For Hf3NbO8 (P-4m2), the biaxial strain in the (001) plane is sought that gives a mean nearest-neighbour distance of 2.030 Å to within 0.001 Å. Each setting is evaluated with r2SCAN in VASP 6.6.1. Runs can be carried out at -2.25, -1.5, -0.75 and 0 %, and at no other settings.

At 0 %, the initial calculation yields 2.046 Å.
Given that stretching a crystal usually moves its atoms apart, and that the present value is too high, the setting -1.5 % follows. Its result is 2.030 Å.
This lies within the tolerance, and the search ends.